Which of the films that contain gallium has the wanted ionisation energy

This entry searches 14 films that contain gallium for one whose ionisation energy is 5.73 eV to within 0.10 eV. Candidates are calculated one after another with HSE06@PBE, using GPAW 26.7.0. All structures were first relaxed with PBE, and the properties were then calculated on those geometries. Earlier calculations have already provided the band gap of every candidate, summarised in the table that follows.

```
candidate,crystal structure,film,band gap (eV)
AlGaTeO6(100),P-42_1m,4.6 Å,3.55
Ga2InN3(010),Imm2,5.0 Å,1.92
AlGaIn2As4(010),Cm,10.5 Å,1.41
Al2GaP2N(100),I-4m2,5.5 Å,0.93
AlGa2As3(100),Imm2,4.1 Å,2.46
Ga2O3(0001),R-3c,9.1 Å,4.27
Ga2InAsP2(100),Imm2,4.0 Å,2.47
GaInN2(100),Pmn2_1,5.1 Å,1.49
GaInAsP(11-20),R3m,12.4 Å,1.53
YAlGaN3(100),P2_1,10.2 Å,2.94
GaIn2P3(100),I-4m2,8.2 Å,1.90
AlGaTlP3(010),Imm2,6.0 Å,0.97
GaIn5P6(10-10),P31m,12.5 Å,1.80
Al4Ga6Bi5Sb5(11-20),–,"9 Å, Bi at the surface",1.01
```

Earlier results for films that contain gallium point to a tendency for the ionisation energy to be higher when the band gap is larger, and the search makes use of this.

The search opens with Ga2O3(0001), for which the result is 8.17 eV.

To bring the result down, a crystal with a smaller band gap is needed, and AlGa2As3(100), with a band gap of 2.46 eV, gives 5.78 eV.

This meets the target of 5.73 eV within the tolerance, so this crystal is the match, after two runs.